Calculations with PBEsol in VASP seek the biaxial strain in the (11-20) plane at which the density of ZnHgSeS (P3m1) equals 6.521 g/cm³, within 0.006 g/cm³. Runs can be made at -1, -0.5, 0, +0.5 and +1 % only.

The first run, at −1 %, gives 6.637 g/cm³.

So far the value was too high. The search moved to 0 % because stretching a crystal usually lowers its density. This run gave 6.580 g/cm³.

By a linear estimate, the target lies at about +1.04 %. The run is made at +1 %, the nearest possible setting. It yields 6.520 g/cm³.

The value is within the tolerance of the target, so the search stopped.

A full list of the runs follows. The table keeps the order in which they were made.

| strain (%) | density (g/cm³) |
|---|---|
| −1 | 6.637 |
| 0 | 6.580 |
| 1 | 6.520 |